Search for a minimum direct gap target among crystals that contain magnesium

The task is to find, among 9 crystals that contain magnesium, one with a minimum direct gap within 0.100 eV of 3.462 eV. Each candidate requires a separate HSE06 calculation in VASP 6.6.1. Crystal structures were relaxed beforehand with PBEsol.

Values of mean atomic mass, already known for all candidates, are as follows.

| candidate | structure | mean atomic mass (u) |
|---|---|---|
| MgZnGe2O6 | R3 | 33.09 |
| MgZnSe2 | R-3m | 61.91 |
| MgCd4Te3Se2 | I-4m2 | 101.47 |
| Mg4Te2SeS | P3m1 | 57.93 |
| Mg2Si | antifluorite | 25.56 |
| Mg5Cd3S8 | P222 | 44.70 |
| MgHg2Te3 | I-4m2 | 134.71 |
| MgHfTiPbO6 | F-43m | 55.39 |
| MgHgTe2 | P3m1 | 120.02 |

Among crystals that contain magnesium, a higher mean atomic mass has in earlier results mostly gone with a smaller minimum direct gap. The choice of candidates follows this rule.

The first candidate is MgZnGe2O6, with a minimum direct gap of 5.011 eV. The value is above the target, which calls for a higher mean atomic mass. MgZnSe2, at 61.91 u, gives 1.604 eV. A straight line through the last two results puts the target at a mean atomic mass of about 46.19 u. Of the crystals left, Mg5Cd3S8 comes nearest, with 44.70 u, and gives 3.527 eV. The tolerance is met, and this crystal is the one looked for. The search took three runs.